At which strain along [110] under uniaxial stress does the transverse strain of ZnCu2SiTe4 (I-42m) reach -0.87 %, within 0.08 %? We answer this with calculations using r2SCAN in VASP 6.6.1. For this question, the runs are limited to -3, -1.5, +1.5 and +3 %. Other settings cannot be computed here.

At -3 %, the first calculation gives 0.84 %. The value so far is too high. Since a crystal that is stretched in one direction usually shrinks across it, the next run uses -1.5 %, and it gives 0.42 %. Following a straight line through the last two runs, the target should be at about +3.1 %. So we try +3 %, the nearest available setting, and get -0.83 %. Good, that lies within the tolerance of the target value. The search ends here.